## A search of crystals of two elements for a specified density

Among 11 crystals of two elements, one is sought whose density equals 6.8 g/cm³ within 0.3 g/cm³. The candidates are calculated one after the other with PBE in the unnamed plane-wave code. The candidates are listed below together with their known mean atomic mass.

\begin{tabular}{lr}
\hline
candidate & mean atomic mass (u) \\
\hline
BAs (I-4m2) & 42.87 \\
In3O2 (R-3m) & 75.29 \\
CdBr3 (Cu3Au type) & 88.03 \\
NaIn2 (cubic Laves) & 84.21 \\
In5O (R-3m) & 98.35 \\
BiC (rock salt) & 110.50 \\
K2H5 (P6/mmm) & 11.89 \\
TaAl5 (P4/mmm) & 52.64 \\
CdW2 (I4/mmm) & 160.03 \\
Ge4P (R-3m) & 64.30 \\
BeSe2 (P-6m2) & 55.65 \\
\hline
\end{tabular}

Among crystals of two elements, a higher mean atomic mass has in earlier results mostly gone with a higher density, and the search is guided accordingly.

The search begins with TaAl5. Its density is calculated to be 2.5 g/cm³. The value is too low. Taking CdBr3 next, whose mean atomic mass is 88.03 u and thus higher, gives 5.4 g/cm³. The last two results, joined by a straight line, point to a mean atomic mass of about 105.11 u. The nearest candidate left is BiC (110.50 u), which gives 10.8 g/cm³. A straight line through the last two results puts the target at a mean atomic mass of about 93.86 u. Of the crystals left, In5O comes nearest, with 98.35 u. It gives 6.8 g/cm³. This crystal therefore satisfies the condition, and the search ends after four runs.